The aim is to find the biaxial strain in the (110) plane at which the static permittivity of RbBr (rock salt) reaches 5.56, within 0.04. This is determined by calculations with PBE in Quantum ESPRESSO. The runs are restricted to the settings -1.5, 0, +1.5 and +3 %.

The search was started at 0 %, where a value of 5.67 was obtained. As the result lies above the target and the trend is not yet known, a second point was calculated at -1.5 %, with the result 5.49. No setting meets the target. The target of 5.56 lies between the results for the neighbouring settings -1.5 % and 0 %, but neither is within the tolerance. The closest result, 5.49, was obtained with -1.5 %. Linear interpolation between the two results reaches the target at about -0.9 %.